The aim is to determine the pressure at which the density of Ir (fcc) reaches 22.52 g/cm³ to within 0.04 g/cm³. The question is addressed through calculations with PBE in Quantum ESPRESSO. Runs were possible at 0, 4, 8 and 12 GPa only, and the discussion below is confined to these settings.

At 0 GPa, the initial calculation yields a value of 22.05 g/cm³. At 4 GPa, the calculation gives 22.29 g/cm³. This setting was selected because the preceding value was too low and because pressure raises the density. A straight line through the last two results reaches the target at about 7.8 GPa. The nearest available setting is 8 GPa, which gives 22.53 g/cm³. This lies within the tolerance, and the search therefore ends after three runs.

All calculations discussed in this section are summarised below in chronological order.

```
pressure (GPa)  density (g/cm³)
0                         22.05
4                         22.29
8                         22.53
```